Runs with PBE in VASP are used to pin down the strain along [100] under uniaxial stress at which the band gap of Ba2Sn3PbO9 (P4/mmm) equals 0.627 eV, to within 0.010 eV. Only 0, +1, +2 and +3 % are on offer as run settings.

The first run, at 0 %, gives 0.657 eV.
As the opening run used the end-most setting and the result was too high, the search can only go one way from here. +1 % gave 0.591 eV.
Neither 0 % nor +1 % is close enough, although 0.627 eV lies between their results and no setting exists in between. The nearer of the two is 0 %, at 0.657 eV. A linear estimate gives roughly +0.5 % for the target.